### Selecting from crystals of three elements by density

Which of 10 crystals of three elements has a density of 3.90 g/cm³, within 0.10 g/cm³? We compute the density one candidate at a time with PBE in the unnamed code.

Known values of the mean atomic mass for the candidates:

| candidate | mean atomic mass (u) |
|---|---|
| InAgF2 (P-3m1) | 65.17 |
| TiCd3Pd (P6_3/mmc) | 98.30 |
| Zr2HfSi2 (P-3m1) | 83.42 |
| Al5GaAs6 (P1) | 54.51 |
| ZnCuH3 (cubic perovskite) | 26.39 |
| GaInAs2 (P-4m2) | 83.60 |
| HfSn2Se6 (R-3) | 98.86 |
| ZnSeS (P-6m2) | 58.80 |
| In3B2H3 (P4/mmm) | 46.14 |
| TaNb2N3 (R-3m) | 68.13 |

Following earlier results for crystals of three elements, in which a higher mean atomic mass mostly came with a higher density, the choice is made accordingly.

First up is Zr2HfSi2: 5.46 g/cm³.

Too high. Next is Al5GaAs6, with the lower mean atomic mass of 54.51 u, giving 3.84 g/cm³.

The result is within tolerance, so this is the crystal sought, and the search ends after two runs.